### Dependence of the mean nearest-neighbour distance of NbN (WC type) on pressure

This section determines the pressure at which the mean nearest-neighbour distance of NbN (WC type) reaches 2.224 Å, within 0.001 Å. The question is answered by calculations with r2SCAN in the unnamed code. Only the settings 0, 1.5, 3 and 4.5 GPa are accessible to calculation.

A first calculation is carried out at 0 GPa and returns 2.230 Å.

The result so far is too high. The relation that pressure usually brings the atoms closer together determines the side on which the search continues, and the calculation at 3 GPa yields 2.224 Å.

This agrees with the target within the tolerance, so no further calculation is required.